# Finding the share of S replaced by Te at which WMo3Se3S5 (Pm) reaches the wanted density

We look for the share of S replaced by Te at which WMo3Se3S5 (Pm) has a density of 7.49 g/cm³, within 0.06 g/cm³. All runs use rev-vdW-DF2 in VASP. Calculations can be run at 0, 20, 60, 80 and 100 % and at no other settings.

The first result, at 60 %, is 7.38 g/cm³.

This falls short of the target. To learn the direction, we run at 20 % and get 6.72 g/cm³.

The change went the wrong way. Going to the other side, at 100 %, gives 7.83 g/cm³.

By a straight line through the last two points, the target lies near 75 %. At 80 %, the closest available, the result is 7.52 g/cm³.

The result meets the target of 7.49 g/cm³ within tolerance, and the search is complete.